In this example we search 12 crystals of space group R3m for one with a mean nearest-neighbour distance of 2.19 Å, within 0.02 Å. Each candidate's mean nearest-neighbour distance is calculated in turn with MACE-MPA-0 in MACE 0.3.16.

For every candidate we already know the mean atomic mass, as shown in the following table.

```
candidate,mean atomic mass (u)
AlTlP2,73.3
VGe2Sb,79.5
Co2NiCu,60.0
TiSnPb2O6,67.7
Ga2PN,46.1
Sc2Ga2InN5,41.4
TiSi3O8,21.7
TaNb3CN3,64.2
HfNbCN,74.4
Hf3TiC3N,79.2
CuAg3SO,72.5
TaNbMnCr3,80.8
```

Among crystals of space group R3m, a higher mean atomic mass has mostly gone with a larger mean nearest-neighbour distance in earlier results, and this helps us decide what to try next. We begin with AlTlP2, which gives a mean nearest-neighbour distance of 2.43 Å. Since the value is too high, we look for a lower mean atomic mass. TaNb3CN3 has 64.2 u, and its result is 2.20 Å. This is within the tolerance, so this crystal is the one we were looking for.